Search of crystals that contain molybdenum for a wanted maximum zone-centre phonon frequency without LO shift

Here the task is to pick, out of 12 crystals that contain molybdenum, one whose maximum zone-centre phonon frequency without LO shift is 231.1 cm⁻¹, within 20.0 cm⁻¹. Each candidate is run separately with PBEsol in the unnamed plane-wave code.

Here is the volume per atom for each candidate, taken from earlier calculations:

| candidate | structure | volume per atom (Å³) |
|---|---|---|
| ZrNbMo2 | P2/m | 17.054 |
| WMoSi4 | Cmmm | 13.317 |
| RuMoSiC | P3m1 | 11.834 |
| TiMo3 | Immm | 15.267 |
| MgMo | CsCl type | 16.511 |
| TiCo3Rh3Mo | P4mm | 12.452 |
| Pt5Mo | P-62m | 15.005 |
| WMoGe | P3m1 | 15.404 |
| TiRuMo2N4 | P3m1 | 9.680 |
| MoP2 | C2/m | 14.293 |
| W3Mo2N5 | P-6m2 | 10.015 |
| TiMoPb2O6 | I4/m | 12.304 |

For crystals that contain molybdenum, earlier results suggest that a larger volume per atom usually comes with a lower maximum zone-centre phonon frequency without LO shift, so the choice follows that trend. First up is MoP2, which gives 478.2 cm⁻¹. To bring the value down, ZrNbMo2 is next, as its volume per atom is larger (17.054 Å³). The result is 245.0 cm⁻¹. This crystal matches 231.1 cm⁻¹ within tolerance, which ends the search.